Crystals that contain tungsten: identification of a crystal with a specified shear modulus

Target: shear modulus of 31 GPa, within 1 GPa, among 16 crystals that contain tungsten. Method MACE-MPA-0+D3(BJ), program MACE 0.3.16, one candidate per run.

For reference, the volume per atom of each candidate, known from previous calculations, is tabulated here.

```
candidate     structure  volume per atom (Å³)
AlIn5WO12            P1                  12.1
W4MoS10              Cm                  17.6
W2TeSe3            C2/m                  21.8
WMoS4             P-6m2                  17.9
WMo3S8             Imm2                  17.9
WMo2Se3S3            Cm                  18.9
WMoTe2S2          P-6m2                  20.8
W2Mo2SeS7          P3m1                  18.1
WMoTe4            P-6m2                  24.5
Cu2WSe2S2          Fmm2                  22.1
W2MoSeS5             Cm                  18.1
KNbWO6             Imma                  15.8
W2TeSe2S             Cm                  21.2
WSeS                 Cm                  19.0
WMo3S8             Pmm2                  17.9
W3MoTe2Se2S4         Pm                  20.0
```

Among crystals that contain tungsten, earlier results indicate that a larger volume per atom mostly goes with a lower shear modulus. The choice of candidates was guided by this.

First run, KNbWO6: shear modulus 75 GPa. Since the result is too high, WMoTe4 follows, its volume per atom being larger at 24.5 Å³. It gives 28 GPa. Too low. Next is Cu2WSe2S2, whose volume per atom is smaller (22.1 Å³). Result: 22 GPa. Cu2WSe2S2 does not follow the rule of thumb: its result moved away from the target. Factors besides the volume per atom matter. Search continued. Since the result is too low, W3MoTe2Se2S4 follows, its volume per atom being smaller at 20.0 Å³. It gives 37 GPa. A straight line through the last two results puts the target at a volume per atom of about 20.8 Å³. Of those left, WMoTe2S2 comes nearest (20.8 Å³) and gives 31 GPa. With this result the search ends, since this crystal is the one being looked for.